The target is a maximum zone-centre phonon frequency without LO shift of 595.2 cm⁻¹, within 20.0 cm⁻¹, among 9 crystals that contain zinc. Each candidate is calculated in turn with PBEsol, using the unnamed code. Earlier calculations give the bulk modulus of each candidate, as listed below.

\begin{tabular}{lrr}
\hline
candidate & structure & bulk modulus (GPa) \\
\hline
Zn2CdHgSe4 & R3m & 56 \\
ZnBe3SeS3 & R3m & 85 \\
Zn4Te2SeS & P3m1 & 58 \\
Zn2Cd4SeS5 & P3m1 & 63 \\
Zn2GaIn3O8 & R-3m & 155 \\
ZnAg2GeTe4 & I-4 & 49 \\
ZnAg2GeSe2S2 & Fmm2 & 64 \\
YZn & CsCl type & 67 \\
Zn2Si & antifluorite & 83 \\
\hline
\end{tabular}

The choice is guided by earlier results for crystals that contain zinc: those with a higher bulk modulus mostly have a higher maximum zone-centre phonon frequency without LO shift. Starting with Zn4Te2SeS gives 302.7 cm⁻¹. The value is below the target. A candidate with a higher bulk modulus, ZnBe3SeS3 at 85 GPa, gives 614.8 cm⁻¹. This is the crystal the search was looking for, found after two runs.